**Finding a crystal with a target mean nearest-neighbour distance among crystals that contain magnesium**

Goal: find, among 10 crystals that contain magnesium, one with a mean nearest-neighbour distance of 2.473 Å (±0.030 Å). Each candidate is calculated in turn with r2SCAN in the unnamed code. Each candidate's mean atomic mass is known in advance:

| candidate | structure | mean atomic mass (u) |
|---|---|---|
| CaMgSe2 | C2/m | 56 |
| Mg2ZnCd4S7 | R-3m | 56 |
| MgZn2P2 | P-3m1 | 43 |
| CaMg2ZnCd2Se6 | Cm | 71 |
| Mg2ZnO3 | Immm | 27 |
| MgCdS2 | P-4m2 | 50 |
| La6MgPb | Cm | 133 |
| Mg2As2O7 | C2/m | 28 |
| MgSc2HfO6 | P-3m1 | 39 |
| Mg2SnSe3 | P-3m1 | 67 |

Going by past results for crystals that contain magnesium, those with a higher mean atomic mass mostly show a larger mean nearest-neighbour distance, and the candidate is chosen accordingly.

Mg2SnSe3 goes first and gives a mean nearest-neighbour distance of 2.802 Å.

Above the target. A lower mean atomic mass is tried with MgZn2P2 (43 u), which gives 2.474 Å.

So this one matches 2.473 Å, and the search ends here.